The question is at which strain along [100] under uniaxial stress the mean nearest-neighbour distance of Li4PbSe2I2 (P4/mmm) reaches 2.706 Å, within 0.001 Å. I answered it with PBE calculations in VASP 6.6.1. I can only run it at 0, +1.2, +2.4 and +3.6 %.

The first run, at 0 %, gives 2.700 Å.

Right now the value is too low. Since stretching a crystal usually moves its atoms apart, I moved to +2.4 %. The value there is 2.706 Å.

This one is within the tolerance. The search is finished.